A crystal with a chosen density from among crystals of three elements

Among 11 crystals of three elements, we look for one whose density comes to 5.2 g/cm³ within 0.2 g/cm³, calculating the density with PBE+D3(BJ) in VASP 6.6.1 for one candidate after another.

The candidates are listed below together with their mean atomic mass, which is known already.

| candidate | structure | mean atomic mass (u) |
|---|---|---|
| MgAl2S4 | R-3m | 29.5 |
| InCuSn | I4mm | 99.0 |
| Ta2Se3S2 | C2/m | 94.7 |
| ZrMoTe4 | Pmn2_1 | 116.3 |
| CaHg2Sb2 | I4/mmm | 137.0 |
| ZrBrN | R-3m | 61.7 |
| InB2As3 | P-6m2 | 60.2 |
| Ti2Br3Cl3 | Cm | 55.2 |
| CdSn3O4 | Pmm2 | 66.6 |
| Mg2AsTe2 | P6_3/mmc | 75.7 |
| MgIn2Se4 | spinel | 81.4 |

For crystals of three elements, earlier results suggest a simple guide: a higher mean atomic mass usually comes with a higher density. The choice of candidates follows this rule. Taking ZrMoTe4 as the first candidate, we obtain a density of 7.5 g/cm³. The value is above the target, and the next candidate is therefore Mg2AsTe2, whose mean atomic mass of 75.7 u is lower. Its result is 5.1 g/cm³. With this value inside the tolerance, the crystal in question has been found.